## TaSbO5 (Pm): density against biaxial strain in the (100) plane

Task: find the biaxial strain in the (100) plane at which TaSbO5 (Pm) has a density of 6.354 g/cm³, within 0.010 g/cm³. The runs use SevenNet-0 in SevenNet. The available settings are -1.6, -0.8, +0.8 and +1.6 %, and no others.

We begin at +1.6 % and get 6.297 g/cm³. The result is too low. Recall that stretching a crystal usually lowers its density. We therefore try -0.8 % and get 6.466 g/cm³.

From the last two runs, a straight line puts the target at about +0.79 %. The nearest setting is +0.8 %. There we get 6.356 g/cm³. The result is close enough to 6.354 g/cm³. The search ends after three runs.